For Ba2SnPbO6 (P4/mmm), the aim is a density of 7.77 g/cm³ within 0.01 g/cm³, reached by varying the biaxial strain in the (001) plane. The runs use r2SCAN in VASP. Calculations are available only at the settings -1, -0.5, 0, +0.5 and +1 %.

At 0 %, the initial run gives 7.71 g/cm³.

The value obtained so far is too low. Since stretching a crystal usually lowers its density, the next run uses -0.5 %, which gives 7.77 g/cm³.

The result therefore matches the target of 7.77 g/cm³ within the tolerance, and no further runs are needed.